# The effective electron mass of crystals of space group P1 and the search for a set value

The task: find, among 11 crystals of space group P1, one with an effective electron mass of 0.7 mₑ, to within 0.1 mₑ. Each candidate is calculated separately with r2SCAN in VASP.

We already know the band gap of every candidate from earlier calculations. Here they are.

```
candidate     band gap (eV)
Si3GeSeN4O             4.19
MgAg2HgAs2S6           1.78
Sc2TaNbO8              3.49
Zn4Si3GeN8             3.58
AlGa2In3Sb6            0.39
Al2CuAgTe4             0.38
ZrHf3Se8               1.01
Zn3Cd3Te4SeS           0.74
Ag4SiGeS6              1.26
CdHg5Te6               0.83
MgZnSiGeN4             3.48
```

Among crystals of space group P1, earlier results link band gap and effective electron mass: those with a larger band gap mostly have a larger effective electron mass. This helps us pick.

1. We calculate Al2CuAgTe4 first. It gives 0.1 mₑ.
2. The result is below the target. Next: a crystal with a larger band gap, namely Ag4SiGeS6 (1.26 eV). Result: 0.2 mₑ.
3. Below the target. Next candidate: MgZnSiGeN4, with a larger band gap of 3.48 eV. Result: 0.3 mₑ.
4. This is too low. So the next crystal should have a larger band gap. We take Si3GeSeN4O, with band gap 4.19 eV. It gives 0.7 mₑ.

That matches the target. The search stops here.